We looked among 14 films that contain silicon for one whose ionisation energy came to 4.8 eV, within 0.1 eV, calculating one candidate after another with r2SCAN+rVV10 in VASP. Before these calculations, the crystal structures had been relaxed with r2SCAN. The table below shows the band gap for every candidate, taken from earlier calculations.

| candidate | crystal structure | film | band gap (eV) |
|---|---|---|---|
| SiGe2C(11-20) | P3m1 | 7.1 Å | 0.3 |
| SiGe(110) | zinc blende | 21.8 Å, H-capped | 0.9 |
| ZrSiO4(110) | I4_1/amd | 9.4 Å | 4.7 |
| MgSiAs2(110) | I-42d | 6.3 Å | 0.6 |
| SnSiO4(010) | P2_12_12 | 9.8 Å | 2.5 |
| MgSiO3(001) | C2/c | 7.4 Å | 3.8 |
| SiGeSn(11-20) | P3m1 | 4.2 Å, H-capped | 2.2 |
| Si5Sn(010) | Imm2 | 5.9 Å, H-capped | 1.3 |
| SiO2(001) | rutile | 6.7 Å | 3.2 |
| SiSn(11-20) | wurtzite | 6.3 Å, H-capped | 2.2 |
| MgSiN2(11-20) | R-3m | 8.5 Å | 2.9 |
| ZnSiN2(11-20) | P3m1 | 9.1 Å | 1.4 |
| SiGe2(100) | Imma | 7.9 Å, H-capped | 1.4 |
| SiC(100) | Pmma | 9.0 Å | 0.3 |

Previous calculations on films that contain silicon had shown a tendency for the ionisation energy to be higher when the band gap was larger. That tendency guided which candidate came next.

MgSiAs2(110) was calculated first. Its ionisation energy came to 5.3 eV.

With the result too high, the next pick was SiGe2C(11-20), whose band gap was smaller at 0.3 eV. It gave 4.8 eV.

With that result, the search had found its crystal after two runs.